Which of 14 crystals of space group P-3m1 has a density of 7.8 g/cm³, within 0.2 g/cm³? The density is calculated for one candidate at a time with PBE in VASP 6.6.1.

The search is guided by the mean atomic mass, which is known for each candidate and listed here.

| candidate | mean atomic mass (u) |
|---|---|
| LaHfO | 111.1 |
| Al3C2 | 21.0 |
| IrSi4Ge2 | 64.3 |
| Sc2SnSe5 | 75.4 |
| Sc2AlN3 | 26.5 |
| C | 12.0 |
| Sr2V | 75.4 |
| GaAs2 | 73.2 |
| AlHgSe2 | 96.4 |
| Hf3SnS8 | 75.9 |
| Sc2HfO3 | 52.7 |
| TaH4 | 37.0 |
| ScAl2N3 | 23.5 |
| VAl2N3 | 24.5 |

In earlier results for crystals of space group P-3m1, the density mostly rises with the mean atomic mass, so that a higher mean atomic mass goes with a higher density. The candidates are chosen accordingly.

The first candidate is VAl2N3, with a calculated density of 4.8 g/cm³. Because the value is too low, the search turns to Hf3SnS8, which has a higher mean atomic mass (75.9 u). The calculation gives 4.9 g/cm³. Since the value is too low, a candidate with a higher mean atomic mass is chosen next. This is LaHfO, whose mean atomic mass is 111.1 u, and its result is 7.8 g/cm³. This value matches 7.8 g/cm³ within the tolerance, so this crystal is the one that was looked for.